In this example we search 10 crystals that contain mercury for a density of 7.58 g/cm³, allowing 0.07 g/cm³, and we calculate the density of one candidate at a time with MACE-MPA-0+D3(BJ) in MACE. We already know the mean atomic mass of all the candidates, and it is given in the following table.

```
candidate           mean atomic mass (u)
Zn3HgTe2S2 (Cm)                       90
Hg3Bi2S2Cl8 (C2/m)                    91
Hg7Te5SeS (Cm)                       154
Hg3TeS2 (C2)                         132
ZnCdHg2Te4 (Pmm2)                    136
HgPbTe2 (R3m)                        166
Hg5Te3Se2 (Cm)                       154
Ca2MgHg3O6 (C2/m)                     67
ZnHgSeS (R3m)                         94
Hg5Se2S3 (R3m)                       126
```

Our choice is guided by earlier results for crystals that contain mercury, in which a higher mean atomic mass mostly went along with a higher density.

The search opens with Hg3Bi2S2Cl8, whose calculated density is 5.66 g/cm³. To raise the result, a candidate with a higher mean atomic mass is selected: Hg7Te5SeS (154 u), giving 7.71 g/cm³. As the last result is too high, we pick Hg3TeS2, whose mean atomic mass of 132 u is lower, and find 8.38 g/cm³. The result for Hg3TeS2 moved away from the target, against the rule of thumb, so the mean atomic mass is evidently not all that counts. We nevertheless continue the search. As the last result is too high, we pick ZnHgSeS, whose mean atomic mass of 94 u is lower, and find 6.43 g/cm³. By a linear estimate from the last two results, the target should lie at a mean atomic mass of about 116 u. The candidate left that comes nearest is Hg5Se2S3, with 126 u, and its result is 7.60 g/cm³. The result lies close enough to the target of 7.58 g/cm³, and this crystal is therefore the one sought.